Setting the strain along [110] under uniaxial stress for a given band gap of K2SnCl6 (Fm-3m)

This page records a search for the strain along [110] under uniaxial stress that gives K2SnCl6 (Fm-3m) a band gap of 1.87 eV, within 0.01 eV. All runs were made with PBEsol in SIESTA. Runs may be carried out at -2.25, -1.5, -0.75 and 0 %, and at no other settings.

At 0 %, a value of 1.91 eV is found in the first run. Too high a value was returned by the first run, made at an extreme setting. This left settings on a single side, of which -1.5 % was taken next. It gave 1.85 eV. From a straight line through the last two results, the target is expected near -1.00 %. The run is made at -0.75 % and gives 1.88 eV. Since the tolerance is satisfied, the search stops at this point, after three runs.